For GeSe (single layer), the biaxial strain in its plane is sought at which the band gap comes to 1.16 eV within 0.01 eV. The runs use HSE06@PBE in GPAW. The geometries used here had been relaxed with PBEsol. Calculations are available only at the following settings: -0.8, 0, +0.8 and +1.6 %.

The run at +0.8 % comes first and gives 1.33 eV. The result lies above the target, and one run cannot show which way to move. The run at +1.6 % gives 1.42 eV. Drawing a straight line through the last two results puts the target near -0.71 %. At -0.8 %, the nearest setting, the value is 1.16 eV. The target of 1.16 eV is thus met within the tolerance, and the search stops here.